The share of Ni replaced by Cd is varied until the mean nearest-neighbour distance of NiO (single layer) lies within 0.02 Å of 2.24 Å. The mean nearest-neighbour distance is obtained with PBE in VASP. Only the settings 0, 25, 50 and 100 % are available for calculation.

At 0 %, the first run yields 1.91 Å. A value that is too low at the end of the range leaves only one direction open. This was the case for the first run. The next run used 50 %. The calculation gave 2.11 Å. From a straight line through the last two results, the target lies at about 83 %. The next run is at 100 % and gives 2.24 Å. The deviation from 2.24 Å is within the tolerance. In total, the search took three runs.